Which of the 9 films that contain gallium has an electron affinity of 3.6 eV, within 0.1 eV? To answer this, candidates were calculated one after another with r2SCAN+D3(BJ) in GPAW. All calculations were carried out on structures relaxed beforehand with PBEsol.

Prior calculations have established the band gap of all the candidates, and we summarise them as follows.

```
candidate        crystal structure    film  band gap (eV)
AlGa2As3(11-20)               P3m1   8.0 Å           1.33
Ga5As3P2(100)                 Imm2   7.9 Å           1.36
GaAgTe2(110)                 I-42d   6.7 Å           1.05
GaCuSe2(110)                 I-42d   7.9 Å           1.45
AlGa4As5(100)                 Imm2   4.0 Å           1.95
GaSb(110)              zinc blende  13.0 Å           0.67
GaInP2(100)                 Pmn2_1  10.0 Å           1.35
Ga3As2P(10-10)              P6_3mc  10.2 Å           1.30
GaIn2P3(100)                 I-4m2   8.1 Å           1.43
```

The selection relied on a trend seen in earlier results for films that contain gallium, in which a larger band gap usually accompanies a smaller electron affinity. The search started with GaSb(110), yielding 4.0 eV. With the result above the target, the search moved to Ga3As2P(10-10), whose band gap is larger at 1.30 eV, and obtained 3.9 eV. To lower the value, a candidate with a larger band gap was selected. AlGa4As5(100), with 1.95 eV, gave 3.6 eV. This crystal thus satisfies the target of 3.6 eV and concludes the search.